**Searching crystals that contain rhenium for a wanted elastic constant C33**

Problem: which of 12 crystals that contain rhenium has an elastic constant C33 of 86.5 GPa, within 20.0 GPa? The elastic constant C33 is calculated with PBEsol in VASP, one candidate at a time. Known formation energies of the candidates, from earlier calculations, are listed below.

| candidate | structure | formation energy (eV/atom) |
|---|---|---|
| NaReO4 | I4_1/a | -1.78 |
| Ta2Re3 | R-3m | -0.17 |
| NbRe2 | CdI2 type | -0.02 |
| Re2W3 | R-3m | 0.08 |
| ReW3 | P4_2/mmc | 0.13 |
| Al2Re | CdI2 type | -0.12 |
| AgReO4 | I4_1/a | -1.20 |
| Re2Si | I4/mmm | -0.27 |
| TaRe2 | I4/mmm | -0.09 |
| Ni4Re | I4/m | -0.08 |
| ReB2 | P6_3/mmc | -0.45 |
| NaReO4 | I4_1/amd | -1.74 |

Guide for the choice: in earlier results for crystals that contain rhenium, the elastic constant C33 is mostly higher where the formation energy is higher. First comes Re2Si. Its elastic constant C33 is 463.6 GPa. Above the target: a lower formation energy is needed, and AgReO4, at -1.20 eV/atom, gives 72.9 GPa. The search therefore ends here, after two runs, with the crystal that reaches 86.5 GPa.